Tuning InS (Pnnm) to a wanted formation energy by varying the share of S replaced by Se

At what share of S replaced by Se does InS (Pnnm) reach a formation energy of -0.4830 eV/atom, to within 0.0040 eV/atom? Calculations with PBEsol in the unnamed plane-wave code can settle this. Only the following settings are available for the runs: 0, 25, 50, 75 and 100 %.

Starting at 100 %, the run gives -0.4692 eV/atom.

Too high on the first try, and that try was already at one end of the range. So the remaining candidates all lie on one side, and the next run uses 75 %, giving -0.4840 eV/atom. That meets the target within the tolerance, and the search ends here.